rev-vdW-DF2 calculations in VASP are used to find the biaxial strain in the (110) plane at which CuAs2O4 (P4_2/mbc) has a strain normal to the plane of -0.8 %, to within 0.1 %. Runs are limited to -1.5, -0.75, +0.75 and +1.5 %.

Run 1 at +0.75 % yields -0.4 %. So far the result is too high. Because a crystal that is stretched in a plane usually gets thinner across it, the search moves to +1.5 %. The result there is -0.8 %. That lies close enough to the target of -0.8 %, and the search stops here after two runs.